Search over biaxial strain in the (001) plane for NiPd2PtSi4 (Pm). Goal: volume per atom 14.218 Å³ ± 0.020 Å³. Each run uses PBE in VASP. The available settings are limited to -2.4, -1.6, -0.8 and 0 %.

Starting at 0 %, the calculation gives 14.455 Å³. The result so far is too high, and stretching a crystal usually gives it more volume. This points to −1.6 %, which gives 14.226 Å³. The result lies within tolerance. Total: two runs.